Which of 14 crystals that contain beryllium has a maximum zone-centre phonon frequency without LO shift of 486.4 cm⁻¹, within 8.0 cm⁻¹? The maximum zone-centre phonon frequency without LO shift is calculated with PBEsol in VASP, one candidate at a time. The following table lists the volume per atom of the candidates. All values come from earlier calculations.

| candidate | structure | volume per atom (Å³) |
|---|---|---|
| Be2CoNi | Heusler | 8.5 |
| BeTe | zinc blende | 22.1 |
| BeSnSeS | P3m1 | 23.6 |
| Zn3BeS4 | P3m1 | 18.0 |
| BeCd2S3 | P3m1 | 21.1 |
| BeCd2HgS4 | Pmm2 | 21.8 |
| RbBe2BO3F2 | R32 | 12.6 |
| BeAg2PbS4 | I-42m | 21.2 |
| Be5CdSe6 | P3m1 | 18.6 |
| Be4S3O | P-43m | 12.1 |
| BeSe | NiAs type | 14.5 |
| ZnBeS2 | Pmc2_1 | 16.6 |
| CaBeSeS | P3m1 | 22.5 |
| Be5CdTe6 | P31m | 23.8 |

Earlier results for crystals that contain beryllium show that those with a larger volume per atom mostly have a lower maximum zone-centre phonon frequency without LO shift. This guides the choice of candidate.

The search begins with BeSnSeS, which gives a maximum zone-centre phonon frequency without LO shift of 577.9 cm⁻¹.

This is too high. So a crystal with a larger volume per atom is next: Be5CdTe6, with a volume per atom of 23.8 Å³. It gives 490.6 cm⁻¹.

The crystal matches the target within the tolerance. The search ends.